# Finding a target ionisation energy among films that contain phosphorus

Out of 8 films that contain phosphorus, we look for a crystal whose ionisation energy comes to 4.803 eV, allowing 0.030 eV. Its ionisation energy is computed candidate by candidate with PW91 in VASP 6.6.1. It should be kept in mind that the geometries come from a prior relaxation with PBEsol. Earlier calculations give the band gap of each candidate, and these values are listed in the table below.

```
candidate	crystal structure	film	band gap (eV)
GaAlP2(11-20)	R3m	7.7 Å	1.306
Ga5Sb2As2P(11-20)	R3m	8.2 Å	0.788
Al2AsP(11-20)	R3m	9.9 Å	0.861
AlIn2P3(010)	Imm2	18.2 Å	1.262
In3SbP2(100)	I-4m2	8.6 Å	0.718
CaIn2P2(11-20)	P6_3/mmc	4.0 Å	0.655
Al6SbAs3P2(10-10)	P31m	6.0 Å	0.884
In3SbAsP(010)	Imm2	4.4 Å	1.002
```

The choice of candidates is guided by what earlier results show for films that contain phosphorus, namely that those with a larger band gap mostly have a higher ionisation energy.

The first candidate is Al6SbAs3P2(10-10), and its ionisation energy comes out as 5.398 eV. Since the value lies above the target, we turn to a crystal with a smaller band gap, namely CaIn2P2(11-20) with 0.655 eV, and obtain 4.139 eV. Drawing a straight line through the two latest results, we expect the target near a band gap of 0.776 eV. The closest remaining candidate is Ga5Sb2As2P(11-20) (0.788 eV), which yields 4.832 eV. This is within the tolerance around the target of 4.803 eV, so the crystal sought has been found.